Using SevenNet-l3i5+D3(BJ) in SevenNet, I calculate the maximum zone-centre phonon frequency without LO shift of one candidate at a time, looking among 9 crystals that contain tellurium for a value of 141 cm⁻¹ within 9 cm⁻¹.

I start from the mean nearest-neighbour distances of the candidates, which earlier calculations provide:

```
candidate	mean nearest-neighbour distance (Å)
GaInTe2 (P6_3mc)	2.6965
MoTeSe (P-6m2)	2.6267
Bi2Te3 (R-3m)	3.1061
Zn3HgTe4 (P3m1)	2.6677
InTe (P-6m2)	2.8302
LaBiTe2O (P4/nmm)	2.7343
Sb4Te3Se3 (C2/m)	2.8851
As2Te2Se (R3m)	2.7734
La2TeO2 (I4/mmm)	2.6088
```

Among crystals that contain tellurium, a larger mean nearest-neighbour distance has mostly gone with a lower maximum zone-centre phonon frequency without LO shift in earlier results. This guides which candidate I try next. Starting with As2Te2Se, I obtain 213 cm⁻¹. Too high. I pick Sb4Te3Se3, with a larger mean nearest-neighbour distance of 2.8851 Å, and get 193 cm⁻¹. Above the target, so the next candidate should have a larger mean nearest-neighbour distance. Bi2Te3, at 3.1061 Å, gives 139 cm⁻¹. That puts it within the tolerance of the target, so this is the crystal sought, found after three runs.